The question is which of 9 crystals of space group P3m1 has an effective hole mass of 5.04 mₑ, within 0.02 mₑ. I calculated the effective hole mass with PBE+D3(BJ) in CP2K 2026.2, one candidate at a time. For the geometries, I used structures that had already been relaxed with PBE, a different method.

Earlier calculations give the following band gap for the candidates:

```
candidate	band gap (eV)
SiC	1.944
Sr3SiSe	0.496
Mg2ZnCd3Se5S	0.865
Mg2Cd4Se5S	0.930
Cd6SeS5	0.698
LaLuO3	3.728
Mg6SeS5	2.656
Zn6SeS5	1.455
Mg2Zn3CdSe5S	1.037
```

Looking at earlier results for crystals of space group P3m1, those with a larger band gap tend to have a larger effective hole mass. I used that to pick candidates. Starting with Zn6SeS5, the calculated effective hole mass is 0.41 mₑ. The value falls short, so the search moves to a larger band gap. LaLuO3, with 3.728 eV, comes out at 5.04 mₑ. This one meets the target of 5.04 mₑ, so the search ends here after two runs.